There are 11 crystals that contain silicon to choose from. We want a minimum direct gap of 2.64 eV, with a tolerance of 0.20 eV. SIESTA 5.4.2 computes one candidate at a time with RPBE. The structures used here come from a relaxation with PBEsol.

Below, each candidate appears with its known mean atomic mass.

| candidate | structure | mean atomic mass (u) |
|---|---|---|
| Si11Ge | Cm | 31.80 |
| Zr2HfSiO8 | Pmmm | 43.08 |
| TiSi3O8 | P3m1 | 21.68 |
| Zr3Si2GeN8 | Pm | 36.75 |
| Al2SiO5 | C2/c | 20.26 |
| SiO2 | P2_1 | 20.03 |
| SiC | P3m1 | 20.05 |
| Si4SnC5 | P3m1 | 29.11 |
| Si3Ge2 | C2/m | 45.90 |
| SiO2 | Ima2 | 20.03 |
| Si4PbC5 | P3m1 | 37.96 |

Earlier results for crystals that contain silicon show a pattern. Those with a higher mean atomic mass mostly have a smaller minimum direct gap. This guides the choice.

First candidate: SiO2 (Ima2), with a minimum direct gap of 6.85 eV. The value is too high. We choose Si4PbC5, whose mean atomic mass is higher, at 37.96 u. It returns 1.41 eV. A straight line through the last two results puts the target at a mean atomic mass of about 33.91 u. Among those left, Si11Ge comes nearest, at 31.80 u. It gives 0.74 eV. The value for Si11Ge moved further from the target. The tendency with mean atomic mass does not hold here. The search proceeds. Because the result is too low, we choose TiSi3O8, whose mean atomic mass of 21.68 u is lower. Its result is 4.36 eV. A linear estimate asks for a mean atomic mass of about 26.49 u. Of the remaining crystals, Si4SnC5 is nearest, with 29.11 u. This gives 2.59 eV. The result meets 2.64 eV. So this crystal is the answer.